The goal is the pressure at which Ba2LaTaO6 (C2/m) has a minimum direct gap of 10.412 eV, to within 0.002 eV. Runs use ωB97X in VASP. Structures come from an earlier relaxation with HSE06. Runs are restricted to 0, 2.5, 5 and 10 GPa, and no other settings can be requested.

At 0 GPa, the calculation gives 10.319 eV. Since the first run already sat at the end of the range and fell short of the target, only settings on one side are left. Next is 2.5 GPa: 10.387 eV. This moves toward the target without reaching it. Going on to 5 GPa gives 10.412 eV. With this result inside the tolerance, the search is complete.